Our goal is a longitudinal speed of sound of 4.9 km/s, within 0.1 km/s, among 14 crystals of the Cu3Au type. We compute the longitudinal speed of sound of one candidate after another with PET-OMat-S in UPET 0.3.1.

The mean atomic mass is known for all candidates. The table collects it.

| candidate | mean atomic mass (u) |
|---|---|
| Ti3Ag | 62.87 |
| Pd3Ru | 105.08 |
| Ni3Pt | 92.79 |
| Ni3Au | 93.26 |
| AuPd3 | 129.06 |
| ZrRu3 | 98.61 |
| PdPt3 | 172.91 |
| VRu3 | 88.54 |
| ScSi3 | 32.30 |
| YTl3 | 175.51 |
| CuIr3 | 160.05 |
| Ni3Ge | 62.18 |
| PdIr3 | 170.77 |
| MnPd3 | 93.55 |

Earlier results for crystals of the Cu3Au type show that those with a higher mean atomic mass mostly have a lower longitudinal speed of sound. We use this to guide the choice.

We start with Ni3Pt, whose longitudinal speed of sound comes out at 5.1 km/s. Too high. A higher mean atomic mass should help, so we try Pd3Ru (105.08 u) and get 4.9 km/s. With this crystal the search is complete after two runs, since it is the one we are looking for.